## Films with (111) faces screened for a given work function

This search looked among 14 films with (111) faces for one with a work function of 5.373 eV, within 0.070 eV, calculating one candidate after another with r2SCAN in the unnamed code. Each candidate's mean nearest-neighbour distance, known from previous calculations, is shown in the table below.

```
candidate	crystal structure	film	mean nearest-neighbour distance (Å)
Ti3Ag(111)	Cu3Au type	7.0 Å	2.8521
YB6(111)	Pm-3m	7.0 Å	1.7962
VPt3(111)	Cu3Au type	13.6 Å	2.6882
Ti3Au(111)	Cu3Au type	9.3 Å	2.8329
Th3Na(111)	Cu3Au type	14.3 Å	3.4363
MnPt3(111)	Cu3Au type	4.5 Å	2.7204
La3In(111)	Cu3Au type	5.9 Å	3.3254
CoPt3(111)	Cu3Au type	11.1 Å	2.6845
Al2Au(111)	antifluorite	13.9 Å	2.5764
Co(111)	fcc	12.2 Å	2.4337
Fe2Co3Pt15(111)	–	11 Å, Fe at the surface	2.6858
LaPd3(111)	Cu3Au type	12.2 Å	2.9042
Th3Y(111)	Cu3Au type	8.6 Å	3.4905
PdTe2(111)	Pa-3	11.4 Å	2.6871
```

The candidates were ordered using earlier results for films with (111) faces: in those, a larger mean nearest-neighbour distance mostly meant a smaller work function.

1. The search began with MnPt3(111), which gave 5.101 eV.
2. The result was too low. Next came CoPt3(111), with a smaller mean nearest-neighbour distance of 2.6845 Å, which gave 5.318 eV.

That result was within the tolerance, and the search among the crystals ended with this one.